Find the strain along [001] under uniaxial stress for which the volume per atom of SnSe (rock salt) equals 26.30 Å³, within 0.03 Å³. The calculations use LDA and run in SIESTA 5.4.2. The allowed settings are -1.5, -0.75, 0, +0.75 and +1.5 %. We cannot run a calculation at any other setting.

The first setting is +1.5 %. The value there is 26.65 Å³. We have a value that is too high. It is known that stretching a crystal usually gives it more volume. This points to 0 % as the next setting. That run gives 26.31 Å³. The target of 26.30 Å³ is reached within the tolerance. The search ends after two runs.